**Finding the biaxial strain in the (111) plane at which BP (zinc blende) reaches the wanted band gap**

The question is at which biaxial strain in the (111) plane the band gap of BP (zinc blende) reaches 1.352 eV, within 0.020 eV. I answer it with PBE calculations in CP2K. I can run the calculations at -4.5, -3, -1.5 and 0 % and at no other settings.

I start at −1.5 % and get 1.260 eV. That is too low, and one run does not tell me which way to go, so I make a second run at 0 %. It gives 1.359 eV. That is within the tolerance, and the search stops here. By interpolation between the runs, the value would be exactly 1.352 eV at about −0.11 %.